## Finding the strain along [111] under uniaxial stress that gives SiO2 (Fd-3m) the wanted uniaxial stress

The question is at which strain along [111] under uniaxial stress the uniaxial stress of SiO2 (Fd-3m) reaches 2.6 GPa, within 0.5 GPa. I answered it with LDA calculations in SIESTA 5.4.2. The calculations can only be done at -2.4, -1.2, +1.2 and +2.4 %. Any answer has to come from that set.

The first setting tried is +2.4 %, which gives 4.8 GPa. The value so far is too high. Since more stretching needs more tensile stress, the next setting to try is -1.2 %, which gave -2.4 GPa. From the last two runs, a linear estimate gives about +1.3 %. The next run is at +1.2 %, the closest setting available, and it gives 2.4 GPa. That sits within the tolerance of the target, so no further runs are needed. Total: three runs.

Here are all the runs described above, in the order I ran them:

```
strain (%),uniaxial stress (GPa)
2.4,4.8
-1.2,-2.4
1.2,2.4
```